At which share of Ba replaced by Ca does the lattice parameter c of Ba3SrNb2O9 (P-3m1) come to 7.7272 Å, within a tolerance of 0.0100 Å? Calculations with HSE06, carried out in the unnamed code, are used to answer this. Runs were possible at 0, 33.3, 66.7 and 100 % only, and the discussion below is confined to these settings.

A first run is made at 66.7 %, yielding 8.0949 Å.

This value is above the target, and a single run does not reveal in which direction the setting should change. A second calculation is therefore made at 100 %, giving 8.0982 Å.

The previous step took the value further from the target. Reversing direction, a run at 0 % yields 7.6911 Å.

The target falls between the values obtained at 0 % and at 66.7 %. A run at 33.3 %, lying between them, yields 7.7548 Å.

It follows that none of the available settings satisfies the criterion. The target of 7.7272 Å lies between the values obtained at 0 % and 33.3 %, two neighbouring settings, but each deviates by more than the tolerance. The smaller deviation belongs to 33.3 %, at 7.7548 Å. By linear interpolation, the target would be reached at approximately 19 %.